Finding the right strain along [11-20] under uniaxial stress for a chosen uniaxial stress in AlGaPN (P3m1)

Calculations with PBEsol, run in VASP, are used here to find the strain along [11-20] under uniaxial stress that brings the uniaxial stress of AlGaPN (P3m1) to -3.1 GPa within 0.3 GPa. Here the choice is restricted: a run can be set up at -2.4, -1.2, +1.2 and +2.4 %, but nowhere else.

The first run, at +2.4 %, gives 2.8 GPa. It is well established that more stretching needs more tensile stress. Given that the current value is too high, -1.2 % is the natural next choice, and it yields -1.3 GPa.

A linear estimate puts the target at about -2.8 %. With -2.4 % as the closest available setting, the calculation returns -3.2 GPa. Close enough: the search is complete.